At what biaxial strain in the (100) plane does HfTi3N4 (C2/m) attain a volume per atom of 10.041 Å³, to within 0.030 Å³? Calculations with PBEsol in VASP 6.6.1 are used to answer this. Within this study, a crystal can be evaluated at -2.4, -1.2, 0, +1.2 and +2.4 % only.

The search begins at 0 %, where the result is 9.877 Å³. The result up to this point is too low. Given that stretching a crystal usually gives it more volume, the setting +2.4 % is examined next. It gives 10.180 Å³.

A straight line through the last two results reaches the target at about +1.3 %. The nearest available setting, +1.2 %, gives 10.029 Å³. The target of 10.041 Å³ is thereby met within the tolerance, and the search stops here.